**Step by step: screening crystals that contain nitrogen for their longitudinal speed of sound**

The task is to pick, from 12 crystals that contain nitrogen, the one whose longitudinal speed of sound is 6.215 km/s within 0.200 km/s. We work through the candidates one by one, using PBEsol in VASP. Before starting, it helps to list what we already know: the mean atomic mass of every candidate.

| candidate | structure | mean atomic mass (u) |
|---|---|---|
| YAl2GaN4 | P-42m | 34 |
| Zr2HfN3 | I4/mmm | 67 |
| GaBN2 | R3m | 27 |
| MgGeN2 | R3m | 31 |
| TiN | WC type | 31 |
| YIn2N3 | Immm | 60 |
| GaB3N4 | P-43m | 20 |
| Y2ScInN4 | P2/m | 49 |
| CrMoN2 | Pmm2 | 44 |
| SrCa2BiN | P4/mmm | 78 |
| YAlGaInN4 | Cm | 45 |
| ScB3N4 | P-43m | 17 |

A useful pattern from earlier results: among crystals that contain nitrogen, a higher mean atomic mass mostly comes with a lower longitudinal speed of sound. We will use this as a guide.

We start with ScB3N4. The calculation gives 10.112 km/s. The result is above the target. Following the rule of thumb, we move to a higher mean atomic mass and choose YIn2N3 (60 u), which gives 6.290 km/s. This is within the tolerance of the target, so this crystal is the one we were looking for.